This experiment determines, with HSE06 in VASP, the pressure at which Al4GaIn3O12 (R3) has a minimum direct gap within 0.030 eV of 4.534 eV. Structural relaxation preceded these calculations and was done with PBEsol. Only the settings 0, 5, 10 and 20 GPa are available for the calculations.

Run 1, at 0 GPa, gives 4.480 eV. Since the result at the extreme setting was already too low, the search continues on the one remaining side with 5 GPa, which gives 4.617 eV. Settings 0 GPa and 5 GPa are neighbours, and the target of 4.534 eV lies between their results. Neither result is acceptable. The closest is that for 0 GPa, namely 4.480 eV, and linear interpolation between the two suggests the target would be met at about 2.0 GPa.